Finding the share of S replaced by Cl at which MgZnCd2S4 (Pm) reaches a target maximum gap near the Fermi level

For MgZnCd2S4 (Pm), the share of S replaced by Cl is sought at which the maximum gap near the Fermi level comes to 1.44 eV, with a tolerance of 0.02 eV. Each run is an LDA calculation in GPAW. All calculations start from structures relaxed beforehand with r2SCAN. Calculations are available only at 0, 6.25, 12.5 and 25 %.

Beginning at 6.25 %, the calculation returns 1.39 eV. Since the result is too low and its dependence on the setting is not yet known, a second run follows at 0 %. It yields 1.44 eV. This lies within the tolerance, and the search ends after two runs.